## Picking one of the crystals that contain zirconium by its band gap

In this example we search among 8 crystals that contain zirconium. The goal is a band gap of 5.1 eV, within 0.1 eV. We run HSE06 calculations in VASP, one candidate after another. Before these calculations, the structures were relaxed. The method used for that step was PBEsol.

Each candidate has a known mean atomic mass. The following table lists them.

```
candidate,mean atomic mass (u)
BaZr2PbO6 (P4/mmm),62
Rb4ZrPtBr12 (P-3m1),88
Na2ZrMoO6 (R3),33
Ba2ZrTiO6 (Fm-3m),51
ZrO2 (fluorite),41
Zr2TiSi3O12 (P2),28
ZrO2 (rutile),41
ZrHfSnSe6 (P3m1),96
```

For crystals that contain zirconium, a higher mean atomic mass mostly goes with a smaller band gap. Earlier results show this. It helps us pick the next candidate.

First we calculate Rb4ZrPtBr12. The result is 2.5 eV. The target is higher than this. We move to a crystal with a lower mean atomic mass. That is Ba2ZrTiO6, at 51 u. The result is 3.9 eV. The value lies below the target. The next candidate should have a lower mean atomic mass. ZrO2 (fluorite) has 41 u, and it gives 5.1 eV. This crystal fits. The search is over.